To find out which thickness of a film with (001) faces brought the surface energy of Zr2HfCN2 (Immm) to 2.266 J/m² (within 0.004 J/m²), I did a series of calculations in Quantum ESPRESSO with PBE. The calculations could only be run at 4.9, 9.8, 14.7 and 19.6 Å.

My first run was at 14.7 Å. It gave 2.275 J/m². This was too high. With only one result I could not tell which way to move, so the second run was at 9.8 Å, giving 2.288 J/m². The last step had gone the wrong way, so the next run was at 19.6 Å, on the other side. It gave 2.265 J/m². That was within the tolerance of the target, so the search stopped there.

All runs mentioned so far are collected below in the order they were carried out.

| thickness (Å) | surface energy (J/m²) |
|---|---|
| 14.7 | 2.275 |
| 9.8 | 2.288 |
| 19.6 | 2.265 |